**Control of the phonon-limited hole mobility at 300 K of LiZnP (half-Heusler) by way of the biaxial strain in the (111) plane**

At which biaxial strain in the (111) plane does the phonon-limited hole mobility at 300 K of LiZnP (half-Heusler) reach 161.02 cm²/(V s), within 3.00 cm²/(V s)? Calculations with r2SCAN in VASP are used to find out. Mobilities combine HSE06 bands (VASP) with GGA electron–phonon couplings (Quantum ESPRESSO). Runs can be performed at -3, -2, -1 and 0 % and at no other settings.

The search begins at 0 %, which gives 138.64 cm²/(V s). A value too low at the extreme setting leaves settings on one side only. Of these, −1 % comes next. Its result is 161.29 cm²/(V s). This is within the tolerance, and the search ends. Exactly 161.02 cm²/(V s) would correspond, by interpolation, to about −0.99 %.